Which strain along [100] under uniaxial stress gives WSi2 (I4/mmm) the density we want?

At which strain along [100] under uniaxial stress does the density of WSi2 (I4/mmm) reach 9.730 g/cm³, to within 0.009 g/cm³? Calculations with PBE in VASP can answer that. Not every setting is open to calculation. Runs can be carried out at -2.25, -1.5, -0.75 and 0 % only.

The search opens at 0 %, with a result of 9.714 g/cm³. The result so far is too low, and physics points the way: stretching a crystal usually lowers its density. Moving accordingly to −0.75 % gives 9.759 g/cm³. Neither −0.75 % nor 0 % lands within the tolerance, although these neighbouring settings give results on either side of 9.730 g/cm³. The nearer one is 0 %, with 9.714 g/cm³. Interpolating in a straight line, the target would be reached at about −0.27 %.